This section describes a search among 14 crystals of space group Cm for an effective hole mass of 0.758 mₑ, within a tolerance of 0.030 mₑ. Each candidate was calculated in turn with LDA as implemented in SIESTA. Before these calculations, the structures were relaxed with a different method, r2SCAN+D3(BJ). For each candidate, the band gap is already known from earlier calculations, as listed below.

| candidate | band gap (eV) |
|---|---|
| Zr2Hf3SeS9 | 0.64 |
| MgSn5O6 | 0.72 |
| ZrHf2Se5S | 0.43 |
| ZnCdBr2Cl2 | 3.04 |
| W5Se4S6 | 0.98 |
| W4Te3Se5 | 0.85 |
| Ga3In3Te2Se4 | 0.39 |
| Ga6Te4SeS | 0.89 |
| Hg4Se3S | 0.97 |
| Ga2InSe3 | 0.48 |
| In6Se5S | 0.31 |
| Mo4Se3S5 | 0.77 |
| Ga2TeSe | 0.97 |
| Ga3InSe4 | 0.55 |

Earlier results for crystals of space group Cm show that those with a larger band gap mostly have a larger effective hole mass. We use this to guide the choice of candidates.

We started with Ga2TeSe, which gives 0.367 mₑ. This is below the target, so we turned to W5Se4S6, whose band gap of 0.98 eV is larger. Its result is 0.741 mₑ. This crystal is the one we were looking for, and the search ends here.